### Finding a crystal with a chosen mean nearest-neighbour distance among crystals of space group F-43m that contain tin

We search 13 crystals of space group F-43m that contain tin for a mean nearest-neighbour distance of 2.6570 Å, allowing 0.0400 Å either way. One candidate at a time, the mean nearest-neighbour distance is calculated with LAK in VASP 6.6.1.

Here is the mean atomic mass of each candidate, known before the search begins.

| candidate | mean atomic mass (u) |
|---|---|
| Fe2NiSn | 72.3 |
| BaSrHfSnO6 | 61.8 |
| GeSnO4 | 42.6 |
| KLaTiSnO6 | 44.1 |
| Zn4SiSnO8 | 38.3 |
| Mg4SiSnO8 | 26.6 |
| BaSrZrSnO6 | 53.1 |
| Li2AuSn | 82.4 |
| SnSiO4 | 35.1 |
| Cd4SiSnO8 | 51.7 |
| Fe2PtSn | 106.4 |
| Fe2RuSn | 82.9 |
| Fe2IrSn | 105.7 |

Earlier results show that, for crystals of space group F-43m that contain tin, the mean nearest-neighbour distance is mostly larger where the mean atomic mass is higher. This is the rule we use to pick candidates.

Our first calculation is for Li2AuSn, with a result of 2.8458 Å.

The value lies above the target, so we turn to Fe2NiSn, whose mean atomic mass of 72.3 u is lower. It comes out at 2.6427 Å.

With that, this crystal meets the target of 2.6570 Å, and no further candidates need checking.